Which of these 9 crystals that contain sodium has a volume per atom of 33.591 Å³, within 0.600 Å³? We calculate the volume per atom with PBE in GPAW 26.7.0, one candidate at a time. Here are the candidates together with their known mean atomic mass.

| candidate | structure | mean atomic mass (u) |
|---|---|---|
| NaLiSc2Te4 | P4/mmm | 79 |
| Ba2NaLiAs2 | P-62m | 76 |
| NaGe | I4_1/acd | 48 |
| Na2LiBi3S6 | C2/m | 73 |
| NaAuTe4 | P2/c | 122 |
| Na4PtRuSb4 | C2/m | 88 |
| Na3Li4AgSe4 | P-43m | 43 |
| NaCrS2 | R-3m | 35 |
| Rb2NaYF6 | Fm-3m | 40 |

Earlier results for crystals that contain sodium show that those with a higher mean atomic mass mostly have a larger volume per atom. We use this to guide the choice.

1. Our first calculation is for Na4PtRuSb4, with a result of 25.843 Å³.
2. Too low. We therefore choose NaAuTe4, with a higher mean atomic mass of 122 u, and obtain 33.955 Å³.

So this crystal fits the target within the tolerance, and we stop here.